Which shear strain between [0001] and [11-20] brings the Fermi velocity of Cd (hcp) to 12.895 ×10⁵ m/s, within 0.010 ×10⁵ m/s? PBEsol calculations in VASP are made at several settings to find out. The available settings are limited to 0, +1.5, +3 and +4.5 %.

A first calculation at +3 % yields 12.949 ×10⁵ m/s. Too high, but the direction is not yet known, so the next run is at +1.5 %. It gives 13.068 ×10⁵ m/s. Because the last change moved away from the target, the next run goes to +4.5 % and yields 12.898 ×10⁵ m/s. This lies within the tolerance of the target, so the search ends.